Which strain along [0001] under uniaxial stress gives Ga5InAsP5 (P3m1) a band gap of 0.789 eV, within 0.010 eV? Runs with PBE in the unnamed plane-wave code are carried out until this is settled. Each run must use one of the following settings: -1, 0, +1 and +2 %.

At 0 %, the calculation yields 0.723 eV. The value is below the target, and one run alone does not indicate the direction of change. A second run at +1 % gives 0.641 eV.

From the last two runs, a linear estimate gives about −0.8 %. The next run is made at −1 %, the setting closest to it, with the result 0.793 eV. This agrees with the target of 0.789 eV within the tolerance, which concludes the search after three runs.